Search over biaxial strain in the (111) plane for a target volume per atom of Li2Se (antifluorite)

The aim is a volume per atom of 16.2 Å³ for Li2Se (antifluorite), within 0.1 Å³, and the biaxial strain in the (111) plane needed for it is determined by calculation (PBE+D3(BJ), Quantum ESPRESSO 7.5). Calculations can be carried out only at the following settings: -2, -1, 0, +1 and +2 %.

A first run was made at 0 %, giving 16.7 Å³. The value obtained so far is too high. Since stretching a crystal usually gives it more volume, the next run is made with -2 %, which gives 16.2 Å³. The value is accepted, since it falls within the tolerance of the target. The search ends after two runs.